For HfS2 (CdI2 type), we need the share of Hf replaced by Sn at which its lattice parameter a comes to 3.6513 Å within 0.0010 Å. We find it with r2SCAN+D3(BJ) runs in the unnamed plane-wave code. Only the settings 0, 25, 50, 75 and 100 % are available for runs.

The first run, at 100 %, gives 3.6590 Å.
Since the opening run used a limiting setting and its value was too high, only one side is left to try. Running 50 % next gives 3.6519 Å.
Since this falls within the tolerance, no further run is needed.